Which pressure gives Zr5CuPb3 (P6_3/mcm) the density we want?

For Zr5CuPb3 (P6_3/mcm), which pressure gives a density of 9.603 g/cm³, within 0.008 g/cm³? I find out by running MACE-MPA-0 calculations in MACE. You can choose among 0, 0.5, 1 and 2 GPa, since these are the settings at which runs can be done.

I start at 0.5 GPa and get 9.483 g/cm³. With the value too low, I look at what we know: pressure raises the density. This points me to 2 GPa, and that run gives 9.602 g/cm³. That is close enough to 9.603 g/cm³, and the search ends.